# Searching among crystals of space group F-43m for a prescribed Young's modulus

Among 13 crystals of space group F-43m, we look for one whose Young's modulus comes to 91.7 GPa within 8.0 GPa, calculating the Young's modulus with MACE-MPA-0 in MACE 0.3.16 for one candidate after another.

Earlier calculations provide the volume per atom for every candidate, as collected below.

```json
[
  {"candidate": "LiTi4TlO8", "volume per atom (Å³)": 12.24},
  {"candidate": "Si8Ge7C", "volume per atom (Å³)": 20.28},
  {"candidate": "YTaW4", "volume per atom (Å³)": 18.69},
  {"candidate": "TiAlIr4", "volume per atom (Å³)": 16.02},
  {"candidate": "Be4TeS7", "volume per atom (Å³)": 20.17},
  {"candidate": "TiAlFeCo", "volume per atom (Å³)": 12.29},
  {"candidate": "CuRh2P2I2", "volume per atom (Å³)": 22.09},
  {"candidate": "ScAl6GaN8", "volume per atom (Å³)": 11.28},
  {"candidate": "TiNbRh4", "volume per atom (Å³)": 15.50},
  {"candidate": "SrNbCrPbO6", "volume per atom (Å³)": 13.08},
  {"candidate": "Mg4TeO7", "volume per atom (Å³)": 13.66},
  {"candidate": "BaTaAlPbO6", "volume per atom (Å³)": 12.81},
  {"candidate": "MnAlFeCo", "volume per atom (Å³)": 11.67}
]
```

Earlier results for crystals of space group F-43m show that those with a larger volume per atom mostly have a lower Young's modulus. This guides the choice among the candidates.

We begin with Mg4TeO7, for which the calculation gives 105.9 GPa. To bring the result down, a crystal with a larger volume per atom is chosen, namely TiAlIr4 at 16.02 Å³, and it yields 163.2 GPa. The result for TiAlIr4 departs from the target, against the rule of thumb, which makes clear that the volume per atom is not all that counts. The search proceeds nonetheless. As the last result is too high, we move to YTaW4, whose volume per atom is larger at 18.69 Å³, and obtain 193.7 GPa. That YTaW4 moves the result away from the target runs against the rule of thumb and indicates that more than the volume per atom is involved. The search continues from here. Since the result exceeds the target, we turn to a larger volume per atom and take CuRh2P2I2, with 22.09 Å³, which gives 24.6 GPa. Joining the last two results by a straight line suggests a volume per atom of about 20.74 Å³ for the target. Among the crystals not yet calculated, Si8Ge7C, with 20.28 Å³, lies nearest, and its result is 92.8 GPa. This meets the target 91.7 GPa within the tolerance, and the search among the crystals concludes after five runs.